The question addressed here is which biaxial strain in the (001) plane yields a density of 13.34 g/cm³ for Au3Pd3Sn2 (Pmm2), within 0.01 g/cm³. It is answered by PET-OMat-S calculations in UPET. Runs can be carried out at -2.4, -1.6, -0.8 and 0 % and at no other settings.

At −1.6 %, a value of 13.41 g/cm³ is obtained.

It is known that stretching a crystal usually lowers its density. With the value so far too high, 0 % was therefore calculated next, giving 13.34 g/cm³. The result therefore agrees with the target of 13.34 g/cm³ within the tolerance, so no further runs were made. In total, two runs were required.